The aim is to find the biaxial strain in its plane at which the ionisation energy of ZrSnS4 (single layer) reaches 6.56 eV, to within 0.01 eV. This is determined from calculations with WC in GPAW 26.7.0. The settings open to calculation are limited to -0.5, 0, +0.5 and +1 %.

The first run, at 0 %, gives 6.52 eV.

This lies below the target. To establish the direction, a second run is carried out at +1 %, which gives 6.59 eV.

On a linear estimate from the two latest runs, the target lies near +0.57 %. The nearest setting is +0.5 %, giving 6.56 eV.

With 6.56 eV at +0.5 %, the target of 6.56 eV is reached. In total, three runs were made.